### How the mean nearest-neighbour distance of MgZn2CdO4 (R3m) depends on biaxial strain in the (11-20) plane

I ran MACE-MPA-0 in MACE to find the biaxial strain in the (11-20) plane at which MgZn2CdO4 (R3m) reaches a mean nearest-neighbour distance of 2.0290 Å. The tolerance was 0.0020 Å. Any run would have to use one of 0, +1, +2 and +3 %.

I started at 0 %. That gives 2.0167 Å. The current value is too low. The relevant fact here is that stretching a crystal usually moves its atoms apart. Following it, the next setting is +2 %. That run gives 2.0345 Å. A straight line through the last two runs reaches the target at about +1.4 %. The nearest available setting is +1 %, which gives 2.0252 Å. The search ends without a match. The results for +1 % and +2 % bracket 2.0290 Å, and there is no setting between these two. Still, neither is close enough. I would report +1 %, which gives 2.0252 Å and is the closer of the two. A linear estimate puts the crossing at about +1.4 %.

Below are all the runs I just described, in the order they were made.

| strain (%) | mean nearest-neighbour distance (Å) |
|---|---|
| 0 | 2.0167 |
| 2 | 2.0345 |
| 1 | 2.0252 |